Task: find the share of Te replaced by Se at which SrTe (rock salt) has a transverse speed of sound of 2.38 km/s, give or take 0.02 km/s. Each run uses PBEsol in VASP. Bear in mind that the runs are limited to 0, 25, 50, 75 and 100 %.

At 0 %, the starting point, the value is 2.10 km/s.

Starting at an extreme setting gave a value that was too low. Only one direction is now open. The next run uses 25 % and returns 2.18 km/s.

We have not gone far enough. The next run is at 50 %, a step further on. It returns 2.28 km/s.

On a straight line through the last two results, the target lies at about 75 %. At 75 %, the nearest available setting, we get 2.39 km/s.

This meets the target of 2.38 km/s. We stop here.